Search for the biaxial strain in the (100) plane that sets the minimum direct gap of LiTaO3 (C2/c)

At what biaxial strain in the (100) plane does the minimum direct gap of LiTaO3 (C2/c) reach 4.180 eV, within 0.004 eV? Calculations with PBE in Quantum ESPRESSO 7.5 are used to answer this. Calculations are available only at -3, -2, -1 and 0 %.

A first calculation at −1 % gives 4.213 eV.

This lies above the target, and the direction is not yet known. The second run, at 0 %, gives 4.245 eV.

A straight line through the last two runs reaches the target at about −2.0 %. The nearest available setting is −2 %, which gives 4.182 eV.

This meets the target of 4.180 eV within the tolerance, and no further runs are needed.